The target is a density of 4.75 g/cm³ for Al2Ga4PN5 (P3m1), with a tolerance of 0.01 g/cm³. The setting varied is biaxial strain in the (0001) plane. Each run is a PET-OMAD-S calculation in UPET. Only -1.2, 0, +1.2 and +2.4 % can be used as settings.

Starting at 0 % gives a value of 4.91 g/cm³.

The value so far is too high. It is known that stretching a crystal usually lowers its density. The next setting is therefore +2.4 %. It gives 4.75 g/cm³.

That is within the allowed distance from 4.75 g/cm³. The search is complete.